This section locates, by PBE calculations in CP2K, the biaxial strain in the (001) plane for which the minimum optical phonon frequency of NbAlFe2 (Heusler) equals 216 cm⁻¹ within 1 cm⁻¹. Calculations are available only at -1.5, -0.75, 0, +0.75 and +1.5 %.

The first run, at 0 %, gives 228 cm⁻¹.

The value is too high. One run cannot indicate the direction, so we add a second run at +1.5 %, which gives 216 cm⁻¹.

The target of 216 cm⁻¹ is thus met within the tolerance, and the search stops here.